# Tuning the mean nearest-neighbour distance of InN (rock salt) by share of In replaced by Sc

For InN (rock salt), we search for the share of In replaced by Sc that gives a mean nearest-neighbour distance of 2.264 Å within 0.004 Å. The runs use PET-MAD-S 1.6 in UPET. Calculations are available only at 0, 25, 50, 75 and 100 %.

At 50 %, the result is 2.286 Å. This is too high. One run does not show which way to go. A second run at 75 % gives 2.267 Å. It matches the target of 2.264 Å within the tolerance. No further runs are needed.